To establish the strain along [001] under uniaxial stress that gives LaAlO3 (I4/mcm) a density of 6.354 g/cm³ (tolerance 0.004 g/cm³), a series of PBE calculations was performed with VASP. Runs are available at 0, +1, +2 and +3 % and at no other settings.

The first calculation, at 0 %, gave 6.381 g/cm³. The current result was too high, and given that stretching a crystal usually lowers its density, the appropriate next setting was +2 %. This run returned 6.326 g/cm³. A linear estimate based on the last two runs places the target near +1.0 %. We therefore calculated at +1 %, the closest available setting, and obtained 6.354 g/cm³. The result is within the tolerance, and no further runs were needed. In total the search took three runs.